This entry tracks the search for the biaxial strain in the (001) plane that brings the electronic permittivity of SiGe3O8 (Cmmm) to 4.16, within 0.01, using PBEsol calculations in VASP. The available runs cover 0, +1, +2 and +3 %, and nothing in between or beyond.

A first calculation at 0 % comes out at 4.13. At the end of the range, the first run gave a value that is too low. That leaves settings on one side only. Next is +1 %, which gives 4.16. That counts as a match for the target, and the search ends here after two runs.